The question is which of 10 crystals that contain molybdenum has a formation energy of −0.6828 eV/atom, within 0.0300 eV/atom. The formation energy is calculated with PBE+D3(BJ) in VASP, one candidate at a time. For every candidate, the mean atomic mass is known in advance:

```
candidate    structure  mean atomic mass (u)
Mo4TeSe4S3        P3m1                  77.0
Ti2WMoS8          P3m1                  52.7
ReMo3Se4S4       P-6m2                  76.5
Re3MoSe4S4          Pm                  91.6
NbW2MoSe5S3         Pm                  87.3
W3MoTe6S2           Pm                 123.1
Mo4Te3Se3S2         Pm                  89.0
Mo4TeSe3S4        P3m1                  73.0
TiMo3S8           Imm2                  49.3
WMoTe3S         Pmn2_1                 115.8
```

In earlier results for crystals that contain molybdenum, the formation energy was mostly higher where the mean atomic mass was higher. I took this as the guide for the search.

First candidate: TiMo3S8, giving −1.0367 eV/atom. Below the target. ReMo3Se4S4 has a higher mean atomic mass, 76.5 u, and gives −0.6755 eV/atom. This crystal is the one being sought, so the search ends after two runs.